# Finding a crystal with a target minimum direct gap among crystals that contain phosphorus

Out of 8 crystals that contain phosphorus, which has a minimum direct gap of 1.24 eV, within 0.04 eV? I computed candidates one after another with PBE+D3(BJ) in Quantum ESPRESSO. Relaxation was done separately, with PBE.

The table gives the mean atomic mass, known beforehand for all candidates.

```
candidate  structure  mean atomic mass (u)
CsBa2PCl2      P-6m2                 84.91
RbBa2PCl2      P-6m2                 77.00
Li3PO4          Pnma                 14.47
GaB5P6            Cm                 25.80
AlB5P6            Cm                 22.24
Bi4PClO4        C2/m                 96.63
InBSbP           R3m                 69.59
Al2InP3         Pmm2                 43.62
```

For crystals that contain phosphorus, previous calculations show mean atomic mass and minimum direct gap mostly moving in opposite directions: a higher mean atomic mass, a smaller minimum direct gap. The choice follows from that.

Starting with Li3PO4: 5.86 eV.

Too high. A higher mean atomic mass should help, so Bi4PClO4 (96.63 u) comes next and yields 0.48 eV.

A linear estimate from the last two points gives a mean atomic mass of about 85.02 u. CsBa2PCl2 (84.91 u) is nearest and gives 1.26 eV.

It matches 1.24 eV, which ends the search after three runs.